The target is a volume per atom of 11.70 Å³ ± 0.02 Å³ for ZrO2 (P2_1/c). The strain along [001] under uniaxial stress is varied and each setting is evaluated with r2SCAN in VASP. Calculations are available only at the following settings: -4.5, -3, -1.5 and 0 %.

An initial run at 0 % gives 11.82 Å³. It is known that stretching a crystal usually gives it more volume. As the value so far is too high, the search moves to -1.5 %, which gives 11.71 Å³. This meets the target of 11.70 Å³ within tolerance, and the search stops.